Finding the biaxial strain in the (100) plane that gives Li2FeO3 (Cmc2_1) the wanted minimum direct gap

We seek the biaxial strain in the (100) plane at which Li2FeO3 (Cmc2_1) attains a minimum direct gap of 0.25 eV to within 0.01 eV, determining it through PBEsol calculations in Quantum ESPRESSO. Because runs can be performed only at -1, 0, +1 and +2 %, the discussion that follows is confined to these settings.

A calculation at 0 % provides the starting value of 0.31 eV. This value is too high, and since a single run cannot show which direction to take, a second run is made at -1 %, giving 0.25 eV. The result is therefore close enough to the target, and the search concluded after two runs.